Here is a search problem. For NaZnHBr2 (Pmmm), at which pressure does the band gap come to 1.13 eV within 0.02 eV? The runs use PBEsol in GPAW. Keep in mind that results can be obtained for 0, 5, 10 and 15 GPa only, so those are the settings we can check.

We start at 0 GPa. The result is 1.51 eV. We began at one end of the range and got a value above the target. The search can only continue in one direction now. Trying 5 GPa gives 1.37 eV. The last two runs define a straight line that meets the target at around 13.6 GPa. At 15 GPa, the closest setting, we get 1.12 eV. This meets the target of 1.13 eV within the tolerance, which took three runs in all.